## The density of Al2Ga3InN6 (P3m1) as a function of the biaxial strain in the (0001) plane

The question here is at which biaxial strain in the (0001) plane the density of Al2Ga3InN6 (P3m1) comes to 5.124 g/cm³, to within 0.009 g/cm³. Calculations with PBE in VASP are used to find it. Only the following settings can be computed: 0, +0.75, +1.5 and +2.25 %.

We begin at 0 %, which gives 5.302 g/cm³. We know that stretching a crystal usually lowers its density. With the current value too high, this points to +0.75 % as the next setting, and the run there gives 5.243 g/cm³. A linear estimate from the last two runs points to about +2.26 %. The nearest setting we can use is +2.25 %, and it gives 5.129 g/cm³. This value is close enough to the target, so the search is finished.